The aim is to find, among 10 crystals of space group P4/nmm, a crystal whose elastic constant C33 is 167.72 GPa within 8.00 GPa. Each candidate is calculated in turn with PET-OMat-S in UPET. The following values of mean nearest-neighbour distance for the candidates come from earlier calculations.

```
candidate	mean nearest-neighbour distance (Å)
NaTiAs	2.7686
LiScC2	1.7662
SrAg2As2	2.7919
SrTiBePb2	2.8605
NaGdInHg	3.2159
TiVSi	2.4830
ZrTiCu	2.7291
CsLiCl2	2.7088
ThPt2Ge2	2.6609
YMnC	2.2569
```

The choice rests on earlier results for crystals of space group P4/nmm, in which a larger mean nearest-neighbour distance mostly comes with a lower elastic constant C33.

The first calculation, for NaGdInHg, gives 50.86 GPa. Since the value is too low, ZrTiCu follows, with its smaller mean nearest-neighbour distance of 2.7291 Å. The result is 173.24 GPa. It is therefore the crystal that was sought, and no further candidates need checking.